Finding the share of Ir replaced by Rh that gives AlIr (CsCl type) a chosen lattice parameter a

For AlIr (CsCl type), we search for the share of Ir replaced by Rh that brings the lattice parameter a to 2.990 Å, allowing a deviation of 0.001 Å. All runs use PBEsol in Quantum ESPRESSO. Only the following settings are available for runs: 0, 25, 50, 75 and 100 %.

At 25 %, the starting point, the result is 2.986 Å. This is too low, and one run cannot tell us which way to go. A second run at 50 % gives 2.982 Å. Since the value moved the wrong way, the next setting is 0 %, on the other side. The result is 2.989 Å. That is within the tolerance, and the search is complete.